Selecting from crystals that contain gallium a crystal with a wanted shear modulus

Exercise: which of 13 crystals that contain gallium has a shear modulus of 41.4 GPa, within 4.0 GPa? The shear modulus is calculated with PET-OMAD-S in UPET 0.3.1, one candidate at a time. Below, formation energy for each candidate, taken from earlier calculations.

| candidate | structure | formation energy (eV/atom) |
|---|---|---|
| AlGaSbN | Pmm2 | −0.184 |
| Sc4GaN5 | R-3m | −1.706 |
| Al4Ga3InAs2P6 | Cm | −0.417 |
| GaMoSi | P3_212 | −0.390 |
| Ga2In2Sb3P | Cmm2 | −0.103 |
| Al3Ga3Sb2As4 | P3m1 | −0.257 |
| Al2Ga4As3P3 | P3m1 | −0.383 |
| Al3Ga2Sb2As3 | Cm | −0.243 |
| Y6AlGaN8 | C2/m | −1.504 |
| Al2GaInS6 | Cm | −0.839 |
| Ga3BiSbP | P3m1 | −0.073 |
| YAl2Ga3N6 | Cm | −0.982 |
| Al4Ga2As3N3 | P3m1 | −0.404 |

Earlier results for crystals that contain gallium show that a higher formation energy mostly goes with a lower shear modulus. This guides the choice.

The first candidate is Al4Ga2As3N3, with a shear modulus of 28.9 GPa.

To bring the value up, we choose a lower formation energy. Al4Ga3InAs2P6 has −0.417 eV/atom and gives 38.4 GPa.

Its value matches 41.4 GPa within the tolerance, so this is the crystal looked for.